Let's find which of 12 crystals of space group P3m1 reaches a volume per atom of 12.482 Å³, within 0.900 Å³. The volume per atom of each candidate comes from PET-MAD-S 1.6 in UPET, one at a time.

The table gives the mean atomic mass for each candidate, which we have already.

| candidate | mean atomic mass (u) |
|---|---|
| SiGe7 | 67.1 |
| Si5SnC6 | 27.6 |
| GaInBiSb | 128.8 |
| Mg2Pb2TeSe3 | 103.4 |
| AlB5N6 | 13.8 |
| WMoC | 97.3 |
| Si7Ge | 33.7 |
| Nb2Mo2As3C | 76.8 |
| Sc4AlBN6 | 25.1 |
| Si5C | 25.4 |
| CuAgAuSn | 121.8 |
| Ga5In3Sb8 | 104.2 |

Among crystals of space group P3m1, a higher mean atomic mass has mostly gone with a larger volume per atom in earlier results, so we can use the mean atomic mass as a guide. Let's begin with SiGe7. Its volume per atom is 22.560 Å³. We're over the target, so the next candidate should have a lower mean atomic mass. Sc4AlBN6 has 25.1 u, and it comes out at 12.474 Å³. So this crystal is the match, and the search ends after two runs.